## Screening crystals that contain magnesium by formation energy

To find a formation energy of −1.8506 eV/atom, within 0.0800 eV/atom, among 12 crystals that contain magnesium, we evaluate the candidates one at a time with AM05 in SIESTA. The table below lists the mean atomic mass of each candidate, which is already known.

| candidate | mean atomic mass (u) |
|---|---|
| Mg2Zn3O5 (Imm2) | 32.5 |
| MgHgS2 (R3m) | 72.3 |
| MgAu3 (Cu3Au type) | 153.8 |
| La6MgInC2 (P4/mmm) | 99.7 |
| SrCaMg4Sb4 (C2/m) | 71.2 |
| Mg3ZnO4 (R3m) | 25.3 |
| Mg3ZnTe3Se (R3m) | 75.0 |
| MgCd4HgSe4S2 (Cm) | 87.9 |
| Mg3ZnS4 (P4/mmm) | 33.3 |
| Mg2ZnCdO4 (P4/mmm) | 36.3 |
| BaMgHfTiO6 (F-43m) | 48.4 |
| Mg2Zn2Te2SeS (Pm) | 68.2 |

Among crystals that contain magnesium, a higher mean atomic mass mostly goes with a higher formation energy, as earlier results show. The search uses this to pick candidates.

1. The first candidate is Mg2Zn2Te2SeS, and its formation energy is −0.7055 eV/atom.
2. The value lies above the target, and Mg3ZnO4, with a lower mean atomic mass of 25.3 u, comes next. The calculation yields −2.3612 eV/atom.
3. From the last two results, a linear estimate places the target at a mean atomic mass of about 38.5 u. We choose Mg2ZnCdO4, whose mean atomic mass of 36.3 u is nearest, and obtain −1.8995 eV/atom.

This crystal is the one the search looks for, so the search ends.